### Ge (diamond) and biaxial strain in the (001) plane: a step-by-step search for a wanted volume per atom

Suppose we want the volume per atom of Ge (diamond) to be 24.5 Å³, within 0.1 Å³. At which biaxial strain in the (001) plane does this happen? We find out through calculations with PBE, run in VASP. Only -2, -1, 0, +1 and +2 % are available as settings for the runs, and any answer must be chosen from among them.

We begin with a first run at −1 %, which gives 23.9 Å³.

With a value that is too low, we can use what physics tells us to pick the next setting. In this case stretching a crystal usually gives it more volume, which points toward +1 %, and that setting gives 24.5 Å³.

This is close enough to 24.5 Å³ to count as a match, so no further runs are needed. In total we made two runs.